# A target minimum direct gap among crystals of space group R-3

Let's search 14 crystals of space group R-3 for one whose minimum direct gap comes to 1.1 eV, within 0.2 eV, calculating one candidate at a time with r2SCAN+D3(BJ) in the unnamed plane-wave code.

Earlier calculations have the formation energy for all the candidates, listed below.

| candidate | formation energy (eV/atom) |
|---|---|
| LiNbO3 | -2.78 |
| SiBiTe3 | -0.22 |
| InGeTe3 | -0.27 |
| Cu2GeCl6 | -0.81 |
| MgHfO3 | -3.45 |
| HfZnO3 | -2.85 |
| NaNbO3 | -2.76 |
| La2MgSiO6 | -3.51 |
| SiSbTe3 | -0.14 |
| La2MgGeO6 | -3.18 |
| MgSnO3 | -2.37 |
| La2MgTiO6 | -3.61 |
| La2MgHfO6 | -3.67 |
| HfCdO3 | -2.78 |

Because earlier results for crystals of space group R-3 show a higher formation energy mostly paired with a smaller minimum direct gap, the formation energy guides which candidate to try.

The search opens with HfZnO3, with a minimum direct gap of 4.9 eV. The result exceeds the target, and the search turns to a higher formation energy. The choice is SiSbTe3, at -0.14 eV/atom, which yields 0.7 eV. Drawing a straight line through these two points, the target falls near a formation energy of -0.40 eV/atom. Closest among the remaining crystals is InGeTe3 (-0.27 eV/atom), which gives 1.0 eV. So the search is over, since this crystal is the one being looked for.